AlBN2 (Cm): biaxial strain in the (100) plane required for a given strain normal to the plane

We look for the biaxial strain in the (100) plane at which AlBN2 (Cm) has a strain normal to the plane of 0.95 %, within 0.10 %. The runs use PBEsol in VASP. The set of settings for which results can be obtained is limited to -1.6, -0.8, +0.8 and +1.6 %.

First run: -0.8 %, result 0.68 %. The value so far is too low. Since a crystal that is stretched in a plane usually gets thinner across it, the next run uses -1.6 %. It gives 1.36 %. Between -1.6 % and -0.8 % there is no further setting, and the target 0.95 % falls between their results. Neither is within the tolerance. The best available setting is -0.8 %, which gives 0.68 %. Interpolating linearly gives an estimate of about -1.12 %.